Memo: which of the films that contain tantalum meets the wanted density of states near the Fermi level

I am looking for a crystal among 13 films that contain tantalum whose density of states near the Fermi level is 0.40 states/eV per atom, give or take 0.03 states/eV per atom. Each candidate is calculated separately with r2SCAN in VASP 6.6.1. From earlier calculations I already have the mean nearest-neighbour distance of every candidate. They are listed here.

```
candidate       crystal structure    film  mean nearest-neighbour distance (Å)
TaWMoSi6(100)                Fmm2   4.6 Å                               2.5309
MgTaN2(110)                P4/mmm   4.4 Å                               2.0977
Ta3Si5Ge(001)                  C2   6.6 Å                               2.5910
TaNbP2(010)                  Pmm2   8.3 Å                               2.4594
TaVRu2(110)                P4/mmm   8.3 Å                               2.5686
HfTaC2(11-20)                R-3m   6.4 Å                               2.1070
HfTa2Si6(001)                C222  13.3 Å                               2.5763
TaNbN2(010)                  Pmm2  10.3 Å                               2.1640
Ta3CN2(010)                  Amm2   4.5 Å                               2.0033
TaSi2C3(11-20)               P3m1   7.0 Å                               1.7940
Zr2TaC2N(001)              I4/mmm  20.5 Å                               2.2062
HfTaB2(110)                P4/mmm   9.3 Å                               2.3011
TaSiC2(11-20)                 R3m   8.0 Å                               1.9018
```

My choice follows a trend from earlier results for films that contain tantalum: a larger mean nearest-neighbour distance mostly means a higher density of states near the Fermi level.

The first candidate is TaWMoSi6(100), with a density of states near the Fermi level of 0.55 states/eV per atom. Since the result is above the target, I picked a crystal with a smaller mean nearest-neighbour distance: HfTaB2(110), at 2.3011 Å. It gives 0.54 states/eV per atom. Above the target, so next comes TaNbN2(010), whose mean nearest-neighbour distance is smaller at 2.1640 Å. It gives 0.39 states/eV per atom. That is within tolerance of the target, so this is the crystal the search was for.